Using VASP 6.6.1 with PBEsol0, we calculate the minimum direct gap of 8 crystals that contain carbon one at a time, until one reaches 1.73 eV within 0.10 eV. The crystal structures used here had been relaxed beforehand with PBEsol. The following table shows the mean atomic mass for all candidates, taken as known.

| candidate | structure | mean atomic mass (u) |
|---|---|---|
| Sr6TeCN2 | P4/mmm | 69.33 |
| Sr6SeCN2 | P4/mmm | 64.47 |
| TiSiC2 | P-4m2 | 24.99 |
| TiSiC2 | P3m1 | 24.99 |
| GeSiC2 | P-4m2 | 31.18 |
| Si3GeSnC3 | C2 | 38.95 |
| SiC | P3m1 | 20.05 |
| SiC | P6_3mc | 20.05 |

In earlier results for crystals that contain carbon, crystals whose mean atomic mass is higher mostly have a minimum direct gap that is smaller. This gives us a reasonable order in which to try the candidates.

We start the search with SiC (P3m1) and obtain 4.82 eV.

Since the value is too high, the next candidate should have a higher mean atomic mass. We take Sr6TeCN2, with 69.33 u, which gives 1.30 eV.

A linear estimate gives a mean atomic mass of about 63.31 u. Among the remaining candidates, Sr6SeCN2 comes closest at 64.47 u. It gives 1.12 eV.

This result for Sr6SeCN2 lies further from the target, which the rule of thumb did not predict. So the mean atomic mass is only part of the picture, and we carry on. Since the value is too low, the next candidate should have a lower mean atomic mass. We take Si3GeSnC3, with 38.95 u, which gives 1.73 eV.

With this, the target of 1.73 eV is met, and the search among the crystals ends.